## Candidates for a given elastic constant C11 from crystals that contain carbon

This search covers 13 crystals that contain carbon. The target is an elastic constant C11 of 135.01 GPa, within 9.00 GPa. SevenNet-l3i5 calculations in SevenNet 0.13.0 are run for one candidate at a time.

The formation energy of each candidate is known from earlier calculations. The values are listed below.

| candidate | structure | formation energy (eV/atom) |
|---|---|---|
| TiMo3CN3 | P3m1 | −0.6172 |
| TaMoAsC | P3m1 | −0.1805 |
| TiTa2Nb5C4 | P3m1 | −0.5543 |
| SiSn3C4 | P-43m | 0.5712 |
| Mn6GaAuC2 | P4/mmm | −0.1234 |
| HfTa3C2N2 | P3m1 | −0.6410 |
| Ti3V3Al2C4 | P-3m1 | −0.6715 |
| Li2Sn2C3 | R3m | 0.7822 |
| Si2Sn3C3 | P3m1 | 0.2742 |
| Al2Mo4CN | P-3m1 | −0.2585 |
| TaNbPC | P-6m2 | −0.1777 |
| Hf3Ti3Si2C4 | P3m1 | −0.8684 |
| Hf4VCN4 | R3m | −1.4700 |

For crystals that contain carbon, earlier results link the formation energy and the elastic constant C11. Where the formation energy is higher, the elastic constant C11 is mostly lower. This guides the selection.

First, SiSn3C4 is calculated. The result is 192.98 GPa.

This is too high. A crystal with a higher formation energy is next: Li2Sn2C3, with 0.7822 eV/atom. It gives 135.92 GPa.

This crystal fulfils the target of 135.01 GPa. The search is complete.